This memo records a search for the strain along [001] under uniaxial stress at which TiN (rock salt) has a Fermi velocity of 7.355 ×10⁵ m/s, within 0.008 ×10⁵ m/s, using PBEsol in Elk 10.4.9. Only the settings -0.8, 0, +0.8 and +1.6 % can be run.

The first run, at −0.8 %, gives 7.389 ×10⁵ m/s. The extreme setting used first gave a value above the target, so the search continues on one side only, with 0 %. The result is 7.356 ×10⁵ m/s. This is within tolerance of the target, and the search ends.